**Which pressure gives W2Te2SeS (P3m1) the wanted lattice parameter c**

At which pressure does the lattice parameter c of W2Te2SeS (P3m1) reach 13.37 Å, within 0.02 Å? We answer this with rev-vdW-DF2 calculations in Quantum ESPRESSO 7.5. For this question, the workflow performs runs at 0, 0.5, 1 and 2 GPa and at no intermediate setting.

The first run, at 2 GPa, gives 13.05 Å.

The current result is too low, and pressure usually shortens the lattice parameters. The next run therefore uses 0.5 GPa and yields 13.27 Å.

The last two runs, joined by a straight line, point to roughly -0.18 GPa. At 0 GPa, the nearest available setting, the result is 13.37 Å.

This lies within the tolerance of the target, so the search ends here.